ZrS3 (P2_1/m): vary strain along [010] under uniaxial stress until the uniaxial stress is -2.3 GPa (tolerance 0.4 GPa). Calculated with rVV10 using the unnamed code. Runs are available only at -3, -1.5, +1.5 and +3 %.

The first calculation, at +3 %, gives 3.7 GPa. The result is too high, and more stretching needs more tensile stress. That points to -1.5 %, which was run next and gives -2.1 GPa. This is within the tolerance around the target of -2.3 GPa, so the search ends here after two runs.